**Finding the pressure that gives CoRuSi2 (P4mm) a desired lattice parameter a**

The question addressed here is at which pressure the lattice parameter a of CoRuSi2 (P4mm) reaches 3.0267 Å, within 0.0030 Å, and it is answered by PBE calculations in Quantum ESPRESSO. Calculations are available only at 0, 3, 6, 9 and 12 GPa, so the answer can be given only in terms of these settings.

The search begins at 0 GPa, where the calculation yields 3.0809 Å. The present value is too high. Given that pressure usually shortens the lattice parameters, the appropriate step is towards 3 GPa, and the run at that setting returned 3.0654 Å. This is closer to the target but still short of it, and the search therefore continues in the same direction at 9 GPa, which yields 3.0379 Å. The last two runs, joined by a straight line, suggest that the target lies at about 11.4 GPa. The next run therefore uses 12 GPa, the nearest setting available, and gives 3.0256 Å. With this value inside the tolerance, the search is complete, having taken four runs in total.